The question is simple: for which biaxial strain in the (11-20) plane does the mean nearest-neighbour distance of InAs (wurtzite) come to 2.57 Å, within a margin of 0.01 Å? Calculations with LDA in GPAW 26.7.0 supply the answer. Any answer has to come from a short list, since runs are available at -2.4, -1.2, 0, +1.2 and +2.4 % and nowhere in between.

The opening run is made at 0 % and returns 2.60 Å.

So far the value is too high. Since stretching a crystal usually moves its atoms apart, the next setting to try is -2.4 %, which gives 2.57 Å.

That is within the tolerance, so the search stops here.